This search looks for the biaxial strain in the (0001) plane that brings the volume per atom of W2Mo2Se5S3 (P3m1) to 18.669 Å³ within 0.050 Å³. All runs use GFN1-xTB in tblite. Only the settings -1.5, -0.75, 0, +0.75 and +1.5 % were available for the runs.

A first run is made at -0.75 % and gives 18.199 Å³. With the value too low, the choice of the next setting follows from the fact that stretching a crystal usually gives it more volume. It is +0.75 %, with a result of 18.683 Å³.

That result lies close enough to 18.669 Å³, so no further run is needed. Exactly 18.669 Å³ would, by interpolation between the runs, correspond to about +0.707 %.